Setting the Fermi velocity of Al2Pt (antifluorite) through the biaxial strain in the (110) plane

We determine the biaxial strain in the (110) plane for which the Fermi velocity of Al2Pt (antifluorite) comes to 9.86 ×10⁵ m/s, within 0.01 ×10⁵ m/s, by a sequence of calculations with PBEsol in the unnamed code. At settings other than 0, +0.8, +1.6 and +2.4 %, no runs could be done.

At 0 %, the first calculation yields 9.92 ×10⁵ m/s. The value from the first run is too high, and that run used the extreme setting. Accordingly, the search continues on the one remaining side with +0.8 %, which gives 9.86 ×10⁵ m/s. The deviation from the target is now within the tolerance, and the search is concluded.